Target shear modulus in crystals of space group R3m that contain carbon

The question is which of 11 crystals of space group R3m that contain carbon has a shear modulus of 57 GPa, within 4 GPa. The shear modulus is calculated with MACE-MPA-0 in MACE, one candidate after the other.

The following table gives the known formation energy of the candidates. All values are from earlier calculations.

| candidate | formation energy (eV/atom) |
|---|---|
| Si4SnC5 | 0.022 |
| TiTaNb2C3 | -0.623 |
| TaSiC2 | 0.048 |
| HfTa2WC4 | -0.574 |
| Si8SnC | 0.253 |
| Al2CO | -1.183 |
| HfTaAl4C5 | -0.371 |
| Si5Ge2C3 | 0.378 |
| NbGaC2 | 0.369 |
| Sc2Hf3C4O | -1.282 |
| Si6Ge3SnC4 | 0.110 |

The choice follows a trend seen in earlier results for crystals of space group R3m that contain carbon. When the formation energy is higher, the shear modulus is mostly lower.

First candidate: NbGaC2. Result: 35 GPa. This falls short. The next candidate, Si6Ge3SnC4, has a lower formation energy of 0.110 eV/atom. Its result is 18 GPa. The result for Si6Ge3SnC4 does not follow the rule of thumb. So formation energy does not explain everything. The search continues. Since the value falls short of the target, the next candidate should have a lower formation energy. The calculation for HfTaAl4C5, whose formation energy is -0.371 eV/atom, gives 117 GPa. The last two results give a linear estimate: a formation energy of about -0.079 eV/atom. Of the candidates left, Si4SnC5 is closest, at 0.022 eV/atom. It gives 125 GPa. The result for Si4SnC5 moved away from the target, against the rule of thumb. So formation energy is not all that counts. The search goes on. Since the value was above the target, TaSiC2 was tried next, with a higher formation energy of 0.048 eV/atom. The result was 55 GPa. This is the one that was looked for. The search stops after five runs.